Target density: candidates among crystals of space group C222 that contain oxygen

We search 9 crystals of space group C222 that contain oxygen for a density of 2.7 g/cm³, allowing 0.1 g/cm³. The density of each candidate is computed separately with r2SCAN in the unnamed plane-wave code. The known mean atomic mass of all candidates is listed in the following table.

```
candidate  mean atomic mass (u)
Ge2CO6                       28
ZrHfTi2O8                    41
Si2GeO6                      25
Sn2CO6                       38
ZrSi2O6                      27
Zr3TiO8                      37
Sn9Pb3O16                    69
Si2CO6                       18
TiPb2O6                      62
```

Earlier results for crystals of space group C222 that contain oxygen show that those with a higher mean atomic mass mostly have a higher density. This guides the choice of candidates. We begin with Ge2CO6, which gives 3.6 g/cm³. To bring the value down, the next candidate has a lower mean atomic mass. This is Si2CO6 at 18 u, giving 2.6 g/cm³. That meets the target of 2.7 g/cm³ within the tolerance. The search ends here, after two runs.